For Si3GeSnC3 (Pm), which strain along [001] under uniaxial stress gives a mean nearest-neighbour distance of 1.9933 Å within 0.0005 Å? Calculations with PET-OMat-S in UPET answer this. The run grid is fixed at -0.75, 0, +0.75 and +1.5 %. Points between these settings cannot be run.

First run, at 0 %: 1.9901 Å.

The last result was too low. The next step follows because stretching a crystal usually moves its atoms apart. It is +1.5 %, which gives 1.9960 Å.

A straight line through the last two runs reaches the target at about +0.81 %. The nearest available setting is +0.75 %. It gives 1.9934 Å.

This is within the tolerance. The search ends after three runs.